Which of the point defects in crystals that contain aluminium reaches the wanted substitution energy

This section follows a search through 12 point defects in crystals that contain aluminium for a substitution energy of 4.8 eV, with a tolerance of 0.1 eV, where each candidate was calculated in turn with PBEsol in VASP 6.6.1.

Previous calculations supply the distance to the site's neighbours for all candidates, listed in the table that follows.

\begin{tabular}{lrrr}
\hline
candidate & crystal structure & defect & mean distance to neighbours (Å) \\
\hline
Al3Ga2P5 & Imm2 & Sn-doped, cell of 30 atoms & 2.520 \\
YAl3 & P6\_3/mmc & Ga-doped, cell of 24 atoms & 2.993 \\
GaAl3N4 & Pm-3m & Zn-doped, cell of 32 atoms & 2.082 \\
Al2Cu & I4/mcm & Fe-doped, cell of 24 atoms & 2.470 \\
Ti2AlC & P6\_3/mmc & Zr-doped, cell of 32 atoms & 2.216 \\
AlIr & CsCl type & Si-doped, cell of 32 atoms & 2.547 \\
Al4Ni3Pt & Cmmm & Ir-doped, cell of 32 atoms & 2.712 \\
Al2Ga4As3P3 & Pm & Se-doped, cell of 24 atoms & 2.543 \\
Al2PtRu & Heusler & Cu-doped, cell of 32 atoms & 2.554 \\
Mg2AlIN2 & I-4m2 & Ga-doped, cell of 30 atoms & 1.997 \\
AlN & wurtzite & Ge-doped, cell of 48 atoms & 2.012 \\
Al2In4PN5 & Cm & Ga-doped, cell of 24 atoms & 2.017 \\
\hline
\end{tabular}

Earlier results for point defects in crystals that contain aluminium show that those with a larger distance to the site's neighbours mostly have a lower substitution energy, and this guided the choice of candidates.

1. The first calculation, for Ga-doped YAl3, gives a substitution energy of −0.2 eV.
2. To raise the value, the search moves to a smaller distance to the site's neighbours and takes Ge-doped AlN (2.012 Å), which gives 4.8 eV.

This crystal meets the target within the tolerance and ends the search.